Target: a strain normal to the plane of 0.8 % (within 0.1 %) for Al3CoNi (Imm2). The biaxial strain in the (100) plane is varied and each setting is calculated with r2SCAN in VASP. The entries for this crystal cover -1, -0.5, +0.5 and +1 % and no other settings.

First run: +1 %, giving -0.7 %.

The last result is too low. As a crystal that is stretched in a plane usually gets thinner across it, the next candidate is -0.5 %, whose run gives 0.4 %.

A straight line through the last two runs reaches the target at about -1.05 %. The nearest available setting, -1 %, gives 0.8 %.

With this run the target of 0.8 % is reached within the tolerance, after three runs in all.